**Search over pressure for the wanted volume per atom of Ni2SiGe (Heusler)**

The question for Ni2SiGe (Heusler) is at which pressure its volume per atom reaches 11.553 Å³, within 0.030 Å³. We are answering it with PBEsol calculations in VASP. Runs are only possible at 0, 4, 8 and 12 GPa.

At 0 GPa, the starting point, the result is 11.815 Å³. So far the result is too high. Since pressure lowers the volume per atom, we moved to 8 GPa next, and that gave 11.321 Å³. From the last two points, a straight line hits the target at roughly 4.2 GPa. The closest setting on offer is 4 GPa, with a result of 11.553 Å³. This meets the target of 11.553 Å³ within the tolerance, and the search is finished.

The table below lists every run described above, in the order in which it was done.

| pressure (GPa) | volume per atom (Å³) |
|---|---|
| 0 | 11.815 |
| 8 | 11.321 |
| 4 | 11.553 |